You want to know which of 12 crystals that contain aluminium comes to a maximum zone-centre phonon frequency without LO shift of 425.5 cm⁻¹, give or take 20.0 cm⁻¹. I work through them one at a time with MACE-MPA-0 in MACE. Here is the bulk modulus for each candidate, as known from earlier calculations.

| candidate | structure | bulk modulus (GPa) |
|---|---|---|
| Al2GaIn2As5 | Cm | 63 |
| LaScAl2O6 | P4/mmm | 199 |
| Al2S3 | R-3c | 99 |
| Mn3Al5Ag2 | P4/mmm | 112 |
| La3Al2FeO9 | Cmmm | 180 |
| Al7Cu4Ir | Pmmm | 110 |
| Al2NiB6 | R-3m | 220 |
| GaAlSb2 | Pmc2_1 | 51 |
| YScAl2O6 | P2_1/c | 112 |
| AlIn2As3 | I-4m2 | 59 |
| NbAl2Ir | I-4m2 | 181 |
| Al2Co | I4/mmm | 156 |

For crystals that contain aluminium, earlier results show the bulk modulus and the maximum zone-centre phonon frequency without LO shift mostly rising together. I use this to pick the next candidate.

AlIn2As3 goes first, at 318.9 cm⁻¹. The value is too low. Next is Al2S3, with a higher bulk modulus of 99 GPa, and it gives 372.9 cm⁻¹. A straight line through the last two results puts the target at a bulk modulus of about 138 GPa. Of the crystals left, Al2Co comes nearest (156 GPa), and it gives 436.7 cm⁻¹. It falls within the tolerance, so this crystal is the one, found after three runs.